This problem asks for the pressure that brings the volume per atom of LiFeF4 (I4_1/amd) to 10.85 Å³, within 0.05 Å³. Each run is a SevenNet-0 calculation in SevenNet. The settings for which runs can be made are limited to 0, 2.5, 5 and 7.5 GPa. Values between or beyond these cannot be calculated.

A first run is made at 0 GPa. It gives 11.55 Å³.

The current value is too high. It is known that pressure lowers the volume per atom, so the search continues with 5 GPa, which yields 10.82 Å³. This is within the tolerance, and the search ends here.